A target volume per atom among crystals of two elements

Using PBEsol in Quantum ESPRESSO 7.5, we calculate the volume per atom of 16 crystals of two elements one at a time until one comes to 15.8 Å³, within 0.6 Å³. For each candidate the mean atomic mass is known in advance, as shown in the following table.

```
candidate         mean atomic mass (u)
MoSb (NiAs type)                108.86
NbP (rock salt)                  61.94
TiZn (CsCl type)                 56.62
NaBr (rock salt)                 51.45
Rh3Ru7 (P3m1)                   101.62
NaF (rock salt)                  20.99
TiN (WC type)                    30.94
MgO (R3m)                        20.15
Ni2Pd (P-6m2)                    74.60
OsSi (CsCl type)                109.16
Mn3N (P-6m2)                     44.71
BeH2 (P3_121)                     3.68
SrSi2 (P4_332)                   47.93
MgTl (CsCl type)                114.34
WSi (Cmmm)                      105.96
NbMo5 (Cmmm)                     95.44
```

Among crystals of two elements, a higher mean atomic mass has mostly gone together with a larger volume per atom in earlier results, and we use this to choose.

The first candidate is BeH2, with a volume per atom of 7.3 Å³. That is too low, so next we take a crystal with a higher mean atomic mass: NbP, whose mean atomic mass is 61.94 u. It gives 15.8 Å³. That matches 15.8 Å³ within the tolerance, so this crystal is the one sought, found after two runs.